For Mg2Zn3O5 (Cm), the biaxial strain in the (001) plane is varied until the in-plane stress comes to −3.47 GPa, within 0.30 GPa. The calculations use MACE-MPA-0 in MACE. Runs are possible at -2.4, -1.2, +1.2 and +2.4 % only.

At +1.2 %, the result is 1.67 GPa. The search moves to −1.2 %, because the value is too high and more stretching needs more tensile stress. At −1.2 % the result is −1.80 GPa.

The last two results, joined by a straight line, reach the target at about −2.4 %. At −2.4 %, the nearest available setting, the result is −3.62 GPa. That meets the target of −3.47 GPa. Search complete.

All runs from the text above, in order of execution, are collected in the table below.

```
strain (%)	in-plane stress (GPa)
1.2	1.67
-1.2	-1.80
-2.4	-3.62
```